The search covers 10 crystals of space group P3m1 and stops at one whose volume per atom is 9.966 Å³, within 0.600 Å³. Calculations use rev-vdW-DF2 in CP2K, one candidate per run.

The mean atomic mass of each candidate is already known and is listed below.

<table>
<tr><th>candidate</th><th>mean atomic mass (u)</th></tr>
<tr><td>TaWTeSe3</td><td>122</td></tr>
<tr><td>Si3Ge2Pb3C4</td><td>75</td></tr>
<tr><td>TaAsF</td><td>92</td></tr>
<tr><td>AuBiS2</td><td>118</td></tr>
<tr><td>AlBTeC</td><td>44</td></tr>
<tr><td>TiSnTe4</td><td>113</td></tr>
<tr><td>TaWTeS3</td><td>98</td></tr>
<tr><td>B2AsN</td><td>28</td></tr>
<tr><td>W2Se3S</td><td>106</td></tr>
<tr><td>AlBSeC</td><td>32</td></tr>
</table>

The choice of candidate follows a trend from earlier results for crystals of space group P3m1: where the mean atomic mass is higher, the volume per atom is mostly larger as well. For TiSnTe4, the first candidate, the result is 31.153 Å³. The result lies above the target. Next is B2AsN, whose mean atomic mass of 28 u is lower, and the calculation gives 9.896 Å³. The value meets the target 9.966 Å³ within the tolerance, so this crystal is the result of the search.